Among 15 films that contain sodium, we look for one with an ionisation energy of 4.53 eV, within 0.20 eV, calculating the ionisation energy with r2SCAN in VASP for one candidate at a time.

Earlier calculations give the band gap for every candidate, as summarised in the following table.

| candidate | crystal structure | film | band gap (eV) |
|---|---|---|---|
| Na2TeO3(100) | Pma2 | 21.2 Å | 2.90 |
| NaLaTe2(10-10) | R-3m | 6.6 Å | 1.61 |
| Na2S(111) | antifluorite | 3.8 Å | 2.88 |
| NaBiO3(11-20) | R-3 | 8.4 Å | 1.33 |
| Na3Bi(0001) | P6_3/mmc | 14.4 Å | 0.47 |
| BaNa2S2(11-20) | P-3m1 | 9.1 Å | 2.98 |
| NaHS(010) | P2_1/m | 9.0 Å | 3.86 |
| NaYS2(11-20) | R-3m | 4.0 Å | 3.58 |
| Cs2NaInCl6(110) | Fm-3m | 7.4 Å | 3.90 |
| Na2CuF4(010) | P2_1/c | 13.8 Å | 1.65 |
| NaCoO2(11-20) | R-3m | 7.2 Å | 0.39 |
| Na2Be2O3(001) | P2_1/c | 4.9 Å | 3.58 |
| NaYbS2(11-20) | R-3m | 7.7 Å | 3.01 |
| NaBeAs(11-20) | P6_3/mmc | 9.6 Å | 1.95 |
| Na3Sb(110) | Fm-3m | 10.7 Å | 0.68 |

In earlier results for films that contain sodium, candidates with a larger band gap mostly also had a higher ionisation energy, so we let the band gap steer the search. The search starts with NaHS(010), which gives 5.67 eV. To bring the result down, we pick a crystal with a smaller band gap, namely Na2S(111) (2.88 eV), and obtain 4.14 eV. From a linear estimate based on the last two results, the target corresponds to a band gap near 3.13 eV. The closest remaining candidate is NaYbS2(11-20) (3.01 eV), which yields 5.32 eV. The result exceeds the target, which points to a smaller band gap. We therefore take Na2TeO3(100) (2.90 eV) and obtain 4.20 eV. This is too low, so we turn to a crystal with a larger band gap: BaNa2S2(11-20), whose band gap is 2.98 eV. It gives 4.52 eV. The result falls within the tolerance, so this is the crystal the search was after.